The aim is a density of 9.50 g/cm³ for Ni2Cu3AgSn2 (R3m), within 0.03 g/cm³, by changing the pressure. Each setting was calculated with PBE, using VASP 6.6.1. Keep in mind that we can only run the calculations at 0, 2.5, 5 and 10 GPa, so the answer has to be one of those settings.

I started at 0 GPa, which gives 9.15 g/cm³.

The current result is too low, and pressure raises the density. Putting those two together, the next setting to try was 5 GPa. It gave 9.50 g/cm³. This result is within the tolerance, which ends the search.